Among 10 crystals of space group Pna2_1, the task is to find one with a minimum direct gap of 1.505 eV, within 0.200 eV. Candidates were run with PBE in GPAW, one by one. Earlier calculations give the following values of mean nearest-neighbour distance for the candidates.

```
candidate	mean nearest-neighbour distance (Å)
SiO2	1.64
ZnSiN2	1.83
CdSb2	2.83
MgSiN2	1.84
BeSiN2	1.76
MgSiP2	2.33
NaAlO2	1.92
MgGeN2	1.94
LiP5	2.27
ZnGeP2	2.36
```

The choice is guided by earlier results for crystals of space group Pna2_1. In these, crystals with a larger mean nearest-neighbour distance mostly have a smaller minimum direct gap. First in line is BeSiN2. Its minimum direct gap is 5.281 eV. The result lies above the target. We therefore moved to a larger mean nearest-neighbour distance and tried ZnGeP2 (2.36 Å), which gives 1.072 eV. Drawing a straight line through the two most recent results gives a mean nearest-neighbour distance of roughly 2.30 Å. Among those left, LiP5 (2.27 Å) is nearest, and its result is 1.256 eV. The result lies below the target. We therefore moved to a smaller mean nearest-neighbour distance and tried MgGeN2 (1.94 Å), which gives 2.680 eV. The search aimed at 1.505 eV and ends here without a hit. The results so far, together with the rule used to choose candidates, put the mean nearest-neighbour distance of the wanted crystal between 1.94 Å and 2.27 Å. No untried candidate lies in that window. Of the crystals computed, LiP5 came closest, with 1.256 eV.